## Finding the biaxial strain in the (001) plane that gives CoRu5Sn6 (C2/m) a desired volume per atom

The aim here is to find the biaxial strain in the (001) plane at which CoRu5Sn6 (C2/m) has a volume per atom of 18.586 Å³ to within 0.030 Å³. We address this with PBEsol in the unnamed plane-wave code. Runs are available at -2.4, -1.2, 0, +1.2 and +2.4 % and at no other settings.

A first run at 0 % returns 18.911 Å³.

The value so far is too high. Since stretching a crystal usually gives it more volume, the next run moved to -2.4 %, which gave 18.589 Å³. With 18.589 Å³ at -2.4 %, the target of 18.586 Å³ is met. The search took two runs.